The biaxial strain in the (10-10) plane is sought at which the minimum optical phonon frequency of NaZr2BiO6 (R3) reaches 108.15 cm⁻¹, within 0.80 cm⁻¹. This is answered by calculations with PBEsol in the unnamed plane-wave code. Only the settings -2, -1, 0, +1 and +2 % are available for runs.

The search is started at 0 %. The result is 113.75 cm⁻¹. This is too high. From one run, the direction is not known. So a second run is made at -2 %. It gives 118.05 cm⁻¹.

The last two runs are joined by a straight line. It meets the target at about +2.6 %. At +2 %, the nearest setting, 102.45 cm⁻¹ is found. The target is placed at about +0.5 % by a straight line through the last two runs. The run at +1 %, the nearest setting, gives 108.49 cm⁻¹. The result is close enough to 108.15 cm⁻¹, and the search is complete.